For Fe2Co3Ni3 (P4mm), the aim is a strain normal to the plane of -3.898 %, within 0.400 %. The question is what biaxial strain in the (001) plane gets there, and PBEsol calculations in VASP answer it. Runs are possible at -3, -1.5, +1.5 and +3 %, and at no other settings.

The first run, at +1.5 %, gives -1.815 %.

It is well established that a crystal that is stretched in a plane usually gets thinner across it. Given that the current value is too high, +3 % is the natural next choice, and it yields -3.661 %. With that, the target of -3.898 % is met within the tolerance after two runs.